Which biaxial strain in the (100) plane gives Ti2VCN2 (C2/m) the volume per atom we want?

The task is to find the biaxial strain in the (100) plane at which Ti2VCN2 (C2/m) has a volume per atom of 8.612 Å³, within 0.010 Å³. I use GFN1-xTB in tblite for the calculations. Runs are available at -1.5, -1, -0.5 and 0 % and at no other setting.

My first run, at 0 %, gives 8.694 Å³.

The current result is too high. I use the fact that stretching a crystal usually gives it more volume to choose the side, and run -1 %. The result is 8.591 Å³.

The runs at -1 % and 0 % lie on either side of the target. I pick -0.5 % between them and get 8.642 Å³.

No setting reaches the target within the tolerance. The neighbouring settings -1 % and -0.5 % give results on either side of 8.612 Å³, but neither is close enough. The closest is -1 %, with 8.591 Å³. A straight line between the two results reaches 8.612 Å³ at about -0.79 %.